This section reports on a search for the biaxial strain in the (001) plane at which Ga4As3P (Amm2) attains an effective electron mass of 0.42 mₑ, with a tolerance of 0.02 mₑ. All runs use r2SCAN+rVV10 in the unnamed code. The runs are restricted to -3, 0, +1.5 and +3 %, and no other settings are available.

The initial run was made at 0 % and produced 0.09 mₑ. To determine the direction of change, given that the value is too low, a second run was made at +3 %. It produced 0.06 mₑ. The last step went in the wrong direction, so the next run was made on the other side, at −3 %. It gave 0.42 mₑ. This value agrees with the target of 0.42 mₑ within the tolerance, and the search ends here.

The runs described above are listed below in the order in which they were carried out.

| strain (%) | electron mass (mₑ) |
|---|---|
| 0 | 0.09 |
| 3 | 0.06 |
| −3 | 0.42 |